The lattice parameter a of ZnSnAs2 (I-42d) is to be brought to 5.84 Å, within 0.01 Å. The required pressure is found by runs with PBEsol, done in GPAW. Available settings: 0, 1.5, 3 and 6 GPa. No other settings can be run.

The first run is made at 6 GPa. It gives 5.68 Å. The present value is too low. The side to search is set by a known relation: pressure usually shortens the lattice parameters. Accordingly 1.5 GPa is used. It yields 5.79 Å. By a linear estimate, about -0.5 GPa is needed. This is rounded to 0 GPa. There, 5.84 Å is obtained. This is within the tolerance, and the search ends.